Screening crystals that contain rubidium by density

Which of 12 crystals that contain rubidium has a density of 3.963 g/cm³, to within 0.200 g/cm³? The density is calculated for one candidate at a time, with PBE in the unnamed plane-wave code.

The mean atomic mass needs no calculation, as it is known for all candidates. It is shown in the table below.

| candidate | structure | mean atomic mass (u) |
|---|---|---|
| RbMgH2 | P6/mmm | 27.9 |
| Rb3Ag | P-6m2 | 91.1 |
| Rb2Si | rutile | 66.3 |
| Rb2Tl4HgSn | I-42m | 163.5 |
| RbGeN | P4/mmm | 57.4 |
| RbBi3 | Cu3Au type | 178.1 |
| RbTlS | Immm | 107.3 |
| Rb2Si2B | I4/mmm | 47.6 |
| Rb3YP2 | Ibam | 67.9 |
| RbAl2 | P6/mmm | 46.5 |
| RbSi2 | CdI2 type | 47.2 |
| RbYP | Pmmm | 68.4 |

Earlier results for crystals that contain rubidium show that those with a higher mean atomic mass mostly have a higher density, and we use this to guide the choice.

1. Our first candidate, Rb2Tl4HgSn, gives 7.220 g/cm³.
2. The result is above the target, so we move to a crystal with a lower mean atomic mass. We choose RbTlS (107.3 u), which gives 3.860 g/cm³.

RbTlS meets the target with 3.860 g/cm³, after two runs.